### Crystals of space group R-3m that contain nitrogen: looking for a given maximum zone-centre phonon frequency without LO shift

The task is to find which of 14 crystals of space group R-3m that contain nitrogen has a maximum zone-centre phonon frequency without LO shift of 851.72 cm⁻¹, within 20.00 cm⁻¹. We calculate the maximum zone-centre phonon frequency without LO shift for one candidate at a time with r2SCAN in the unnamed code. For each candidate, the volume per atom is known from previous calculations:

```
candidate  volume per atom (Å³)
Sr2N                       29.8
Sc4InN5                    11.6
HfGe5N8                    10.6
Al4GaN5                     8.5
Si5PbN8                     9.4
ScGaN2                     10.4
ScZrN2                     11.7
CdCN2                      13.2
HfSi5N8                     9.2
Sc4GaN5                    11.0
YScIn2N4                   12.8
ScHfN2                     11.5
Y3In2N5                    13.8
GaInN2                     11.0
```

Among crystals of space group R-3m that contain nitrogen, a larger volume per atom mostly goes with a lower maximum zone-centre phonon frequency without LO shift, according to earlier results. That helps us decide which candidate to try. We start with ScZrN2, which gives 581.92 cm⁻¹. That is too low, so we move to a crystal with a smaller volume per atom: Al4GaN5, at 8.5 Å³. It gives 858.40 cm⁻¹. Its value is close enough to 851.72 cm⁻¹, which makes it the crystal we wanted. The search took two runs.